The question here is which of 12 barium-doped crystals has a maximum gap near the Fermi level of 3.93 eV, within 0.20 eV. We calculate the maximum gap near the Fermi level for one candidate at a time with PBEsol in VASP 6.6.1. Here is the change in volume per atom of each candidate, taken from earlier calculations.

```
candidate  crystal structure                                                             defect  change in volume (%)
K2TaNbO6               Fm-3m                                         Ba-doped, cell of 40 atoms                   0.8
K2NiO2                I4/mmm  Ba-doped, −1% biaxial strain in the (001) plane, cell of 25 atoms                  −0.1
Rb2SnCl6               Fm-3m                                         Ba-doped, cell of 36 atoms                  −1.7
Cs2YAgCl6              Fm-3m                                         Ba-doped, cell of 40 atoms                   2.9
Sr2ZrSnO6               I4/m                                         Ba-doped, cell of 30 atoms                   1.2
NaF                rock salt                                         Ba-doped, cell of 32 atoms                  10.5
LiTaO3                   R3c                                         Ba-doped, cell of 40 atoms                   4.5
KBe2BO3F2                R32                                         Ba-doped, cell of 36 atoms                   3.2
RbYS2                   R-3m                                         Ba-doped, cell of 28 atoms                  −1.6
SrO                rock salt                                         Ba-doped, cell of 32 atoms                   1.4
LaMg2TaO6                R-3                                         Ba-doped, cell of 40 atoms                   1.7
YScIn2N4                 R3m                                         Ba-doped, cell of 32 atoms                   2.7
```

Earlier results for barium-doped crystals show that those with a larger change in volume per atom mostly have a larger maximum gap near the Fermi level. We use that to pick the next candidate.

1. The first candidate, Ba-doped RbYS2, gives 2.01 eV.
2. That is too low, so we pick a crystal with a larger change in volume per atom next: Ba-doped LaMg2TaO6, whose change in volume per atom is 1.7 %. It gives 4.02 eV.

This is close enough to the target of 3.93 eV, so the search ends with this crystal after two runs.